# The share of Al replaced by Mn at which AlNi (CsCl type) reaches a given density

This part of the data set asks at which share of Al replaced by Mn the density of AlNi (CsCl type) reaches 7.623 g/cm³, within 0.080 g/cm³. The answer comes from calculations with SevenNet-l3i5 in SevenNet. Calculations exist at 0, 25, 50, 75 and 100 %. Settings in between were not run.

The first run, at 0 %, gives 5.917 g/cm³. The first run used a setting at one end of the available range, and its value came out too low. Only settings on one side of it remain, so the next run uses 50 %. It gives 6.887 g/cm³. The direction was right, but the step was too short. The next run, at 100 %, gives 7.599 g/cm³. That lies close enough to the target of 7.623 g/cm³, so no further runs are needed.